### Screening crystals that contain gallium by their band gap

We want a crystal with a band gap of 1.53 eV, give or take 0.09 eV, from a set of 12 crystals that contain gallium. Each candidate gets its own PBE+D3(BJ) calculation in CP2K 2026.2. The structures come from an earlier relaxation with PBE.

The candidates and their known mean atomic mass are as follows.

| candidate | structure | mean atomic mass (u) |
|---|---|---|
| Ga5AsPN3 | Cm | 49.7 |
| Ga2In2SbP3 | Pm | 73.0 |
| Li2Zn2GaSb | Pm | 56.0 |
| Ga4CdAs4Se | R3m | 77.0 |
| GaCuSeS | I2_12_12_1 | 61.1 |
| AlGaIn2Sb4 | Pm | 101.7 |
| Lu2AlGaO6 | R3 | 54.3 |
| Al5GaP6 | Cm | 32.5 |
| GaN | zinc blende | 41.9 |
| AlGa2N3 | Cm | 34.7 |
| Al4Ga3As7 | R3m | 60.1 |
| Ga2Cd3SnO8 | Cm | 51.7 |

For crystals that contain gallium, the mean atomic mass and the band gap have mostly moved in opposite directions in earlier results. So we pick candidates with that in mind. First up is Ga2Cd3SnO8, with a band gap of 0.35 eV. Since the result is too low, we turn to Al5GaP6, which has a lower mean atomic mass (32.5 u). It gives 1.89 eV. Drawing a straight line through the last two results, the target should lie near a mean atomic mass of 37.0 u. The closest remaining candidate is AlGa2N3 (34.7 u), which gave 2.22 eV. The result for AlGa2N3 moved away from the target, against the rule of thumb. So the mean atomic mass is not all that counts. Since the result is too high, we turn to Ga5AsPN3, which has a higher mean atomic mass (49.7 u). It gives 0.00 eV. The linear estimate is a mean atomic mass of about 39.4 u. GaN, whose mean atomic mass is 41.9 u, comes nearest and gives 1.51 eV. This is the crystal we were looking for, so the search stops here.